We look for a crystal among 9 crystals of space group P-1 with a volume per atom of 16.1 Å³. A result within 0.9 Å³ counts. Each candidate is calculated on its own with PBEsol in VASP.

The mean atomic mass of each candidate is already known. It is listed below.

\begin{tabular}{lr}
\hline
candidate & mean atomic mass (u) \\
\hline
BeH2 & 4 \\
Cu & 64 \\
TiBr3 & 72 \\
B & 11 \\
Ru & 101 \\
K8MgZn7F24 & 31 \\
BaTeH6 & 34 \\
Tl & 204 \\
Ag & 108 \\
\hline
\end{tabular}

For crystals of space group P-1, earlier results show that the mean atomic mass and the volume per atom mostly rise together. So a higher mean atomic mass points to a larger volume per atom. I chose candidates with this in mind.

We start with K8MgZn7F24. The result is 13.3 Å³. The value is too low, so the next crystal needs a higher mean atomic mass. We try Cu (64 u) and get 11.4 Å³. For Cu, the result went the wrong way. The rule of thumb does not hold here. The mean atomic mass alone does not decide the result. The search goes on. Since the result is too low, we look for a higher mean atomic mass. Ru has 101 u. Its result is 13.2 Å³. The result is below the target. The next candidate should have a higher mean atomic mass. We choose Ag, at 108 u. It gives 16.7 Å³. This result is within the tolerance, so the search is over. This is the crystal we wanted.